The search runs over 9 crystals that contain zinc. The target effective hole mass is 0.26 mₑ, within 0.02 mₑ. One candidate at a time gets an r2SCAN calculation in VASP. Here is the band gap of each candidate. We know these from earlier calculations.

```
candidate      structure  band gap (eV)
ZnCuAgSiS4           I-4           1.56
Zn3Cd3Te4S2           Pm           0.64
Mg4ZnHgO6          P-3m1           1.49
Zn6Cd6Te2SeS9       P31m           1.17
Mg2ZnCd3Te6         C222           1.80
Zn3Hg2Se4S           R3m           0.40
Zn2SiGeSb4            Pc           0.30
ZnInSiN3              Cc           1.98
MgZnCd2Se4          Imm2           1.55
```

Earlier results for crystals that contain zinc show a trend. Those with a larger band gap mostly have a larger effective hole mass. We use this to guide the choice.

The first candidate is ZnInSiN3. Its effective hole mass comes out at 0.81 mₑ. That is too high. So we want a crystal whose band gap is smaller. We take Zn6Cd6Te2SeS9, with a band gap of 1.17 eV. It gives 0.35 mₑ. Above target. We go to Zn3Cd3Te4S2, with its smaller band gap of 0.64 eV, and get 0.25 mₑ. So Zn3Cd3Te4S2 is the answer. Its value of 0.25 mₑ lies within the tolerance.